Adjusting pressure to reach a chosen minimum direct gap in CaSO4 (F-43m)

Using VASP with SCAN, the search determines the pressure at which the minimum direct gap of CaSO4 (F-43m) equals 5.67 eV, within a tolerance of 0.01 eV. No runs can be made between the listed settings, which are 0, 1, 2 and 3 GPa.

A first calculation at 3 GPa yields 5.78 eV. With the starting setting at the edge of what is available and its result above the target, the search can only proceed in one direction. It moves to 1 GPa, where the calculation returns 5.71 eV. A straight line through the last two runs reaches the target at about -0.1 GPa. The nearest available setting is 0 GPa, which gives 5.67 eV. The value is close enough to the target, and the workflow ends the search at this point.